### Screening of crystals of space group R-3m by transverse speed of sound

To find which of 13 crystals of space group R-3m has a transverse speed of sound of 3.48 km/s within 0.10 km/s, calculations with HSE06 in the unnamed plane-wave code were carried out candidate by candidate. The volume per atom of each candidate, as known from earlier calculations, is listed in the following table.

| candidate | volume per atom (Å³) |
|---|---|
| KInSe2 | 27.389 |
| Ti3Co4Cu | 12.072 |
| Ti2Co3Ir3 | 12.797 |
| Ta5Nb | 18.515 |
| InCuO2 | 13.713 |
| GaIn4N5 | 11.845 |
| SrNiF6 | 12.390 |
| Ti3N2 | 10.954 |
| ZrTaC2 | 11.845 |
| TaNb | 18.412 |
| HfZn3Al3 | 18.320 |
| Al4GaN5 | 8.415 |
| Hf2AlN | 15.725 |

For crystals of space group R-3m, earlier results indicate that the transverse speed of sound is mostly lower where the volume per atom is larger. This was taken into account when the candidates were chosen.

1. The first candidate is KInSe2, whose transverse speed of sound was calculated as 2.10 km/s.
2. This result is too low, so a candidate with a smaller volume per atom was taken next: Ta5Nb, with a volume per atom of 18.515 Å³. It gave 2.05 km/s.
3. The calculation for Ta5Nb contradicted the rule of thumb by moving away from the target. Other factors besides the volume per atom are therefore involved, and the search was continued. As the value fell short of the target, InCuO2, whose volume per atom is smaller at 13.713 Å³, was calculated next and gave 2.54 km/s.
4. A crystal with a smaller volume per atom was needed after this low value, and GaIn4N5, at 11.845 Å³, was calculated, giving 3.45 km/s.

The result matches the target of 3.48 km/s, and the search among the crystals was ended.